Which of the films that contain lithium has the wanted electron affinity

Question: which of 10 films that contain lithium has an electron affinity of 3.77 eV, within 0.10 eV? The electron affinity is calculated with LDA in VASP, one candidate at a time. The band gap of each candidate is known from earlier calculations and listed below.

```
candidate	crystal structure	film	band gap (eV)
Li2HfO3(100)	C2/m	9.3 Å	4.10
LiF(001)	rock salt	17.6 Å	7.15
LiTaO3(11-20)	R3c	7.6 Å	3.05
Li2ZrMoO6(11-20)	R-3	5.1 Å	3.45
LiSi2N3(110)	Cmc2_1	9.1 Å	3.60
Li2LuCl5(100)	I4/m	4.0 Å	1.86
LiBeAs(001)	P4/nmm	18.2 Å	1.02
LiBSe2(11-20)	P3m1	7.0 Å	1.27
Li2NbBiO6(11-20)	R-3	10.3 Å	1.06
Li3Sb(11-20)	P6_3/mmc	6.8 Å	0.84
```

Since earlier results for films that contain lithium mostly pair a larger band gap with a smaller electron affinity, the search is guided by the band gap.

Li2HfO3(100) is calculated first and gives 2.15 eV. Since the value is too low, the next candidate has a smaller band gap: Li2LuCl5(100), with 1.86 eV. Result: 5.06 eV. The last two results give a linear estimate of about 2.85 eV for the band gap. Among the rest, LiTaO3(11-20) (3.05 eV) is nearest. It gives 4.24 eV. By a straight line through the last two points, the target lies near a band gap of 3.73 eV. LiSi2N3(110), with 3.60 eV, comes closest and gives 2.21 eV. Drawing a straight line through the last two results gives a band gap of about 3.18 eV. The closest remaining crystal is Li2ZrMoO6(11-20), at 3.45 eV, with 3.81 eV. This is the crystal sought, and the search stops here after five runs.